At which pressure does the minimum direct gap of WMoSe2S2 (P3m1) reach 1.406 eV, within 0.007 eV? Calculations with GFN1-xTB in tblite answer this. Calculations are available only at 0, 0.5, 1, 1.5 and 2 GPa.

The search starts at 0 GPa, which gives 1.304 eV. Too low at the end of the range: the first run leaves only one side to search. Running 0.5 GPa next gives 1.343 eV. By a straight line through the last two points the target lies at about 1.31 GPa. The run at 1.5 GPa, nearest to it, gives 1.411 eV. That is close enough to 1.406 eV. The search needed three runs in all.